### The mean nearest-neighbour distance of GdMgHgPt (F-43m) as a function of pressure

The question addressed is which pressure brings the mean nearest-neighbour distance of GdMgHgPt (F-43m) to 3.0133 Å, within 0.0020 Å. Answers are obtained from MACE-MPA-0 calculations carried out in MACE 0.3.16. Calculations are available only at the following settings: 0, 1.5, 3 and 4.5 GPa.

The initial setting is 0 GPa. This gives 3.0308 Å. So far the value is too high. It is known that pressure usually brings the atoms closer together. The search therefore moves to 1.5 GPa, and the result is 3.0124 Å.

With this result inside the tolerance, the search is complete after two runs. Exactly 3.0133 Å would, by interpolation between the runs, correspond to a setting of about 1.43 GPa.